Which of 16 crystals of space group P1 has a volume per atom of 13.35 Å³, within 0.90 Å³? Candidates are calculated one at a time, using PBEsol in the unnamed plane-wave code.

The table below gives the known mean atomic mass of each candidate.

```json
[
  {"candidate": "AlGa3P4", "mean atomic mass (u)": 45},
  {"candidate": "Al2Cu", "mean atomic mass (u)": 39},
  {"candidate": "Ga3Au10Sn3", "mean atomic mass (u)": 158},
  {"candidate": "NaI", "mean atomic mass (u)": 75},
  {"candidate": "Zn5Ru4Sn7", "mean atomic mass (u)": 98},
  {"candidate": "SiC3", "mean atomic mass (u)": 16},
  {"candidate": "NiSi", "mean atomic mass (u)": 43},
  {"candidate": "Ni11Si4", "mean atomic mass (u)": 51},
  {"candidate": "Al8B4P9N3", "mean atomic mass (u)": 24},
  {"candidate": "Ga2Cu", "mean atomic mass (u)": 68},
  {"candidate": "Zn2Be7CdSe5O5", "mean atomic mass (u)": 39},
  {"candidate": "Ga8N7", "mean atomic mass (u)": 44},
  {"candidate": "ZrS4", "mean atomic mass (u)": 44},
  {"candidate": "Si3Ge5", "mean atomic mass (u)": 56},
  {"candidate": "Al2O3", "mean atomic mass (u)": 20},
  {"candidate": "Ba3SbP", "mean atomic mass (u)": 113}
]
```

Among crystals of space group P1, a higher mean atomic mass mostly goes with a larger volume per atom. Earlier results show this. The choice of candidate follows it.

First up: Si3Ge5, with a calculated volume per atom of 21.61 Å³. Too high. Al8B4P9N3, with a lower mean atomic mass of 24 u, comes next. It yields 14.93 Å³. Linear estimate for the mean atomic mass: about 16 u. Nearest remaining candidate: SiC3, at 16 u. Result: 8.18 Å³. The value lies below the target. A candidate with a higher mean atomic mass is needed. Al2O3, at 20 u, gives 13.45 Å³. This is the crystal sought. The search ends after four runs.